Among 11 crystals that contain silicon, we search for one with a mean nearest-neighbour distance of 2.4691 Å, within 0.0300 Å, calculating each candidate in turn with revPBE in SIESTA 5.4.2. The following table gives the known mean atomic mass of each candidate.

| candidate | structure | mean atomic mass (u) |
|---|---|---|
| TiNiSi2 | P4/mmm | 41 |
| Si2C | P-3m1 | 23 |
| SiO2 | rutile | 20 |
| ZnSiP2 | Ama2 | 39 |
| Si2GeN4 | Pm | 26 |
| Ir4Si3Ge | Pm | 116 |
| SiGe | zinc blende | 50 |
| NiPt3Si2Ge2 | Pm | 106 |
| SiS2 | I-42d | 31 |
| SnSiO4 | Cmmm | 35 |
| ZrNbSi4 | Amm2 | 49 |

For crystals that contain silicon, earlier results link the two properties: where the mean atomic mass is higher, the mean nearest-neighbour distance is mostly larger too. That pattern steers the search.

1. First up is SiO2, yielding 1.7832 Å.
2. The result falls short. The next candidate, NiPt3Si2Ge2, has a higher mean atomic mass of 106 u and yields 2.4378 Å.
3. A straight line through the last two results puts the target at a mean atomic mass of about 110 u. Of the remaining candidates, Ir4Si3Ge comes nearest with 116 u, and it gives 2.4523 Å.

That matches the target of 2.4691 Å, and the search ends after three runs.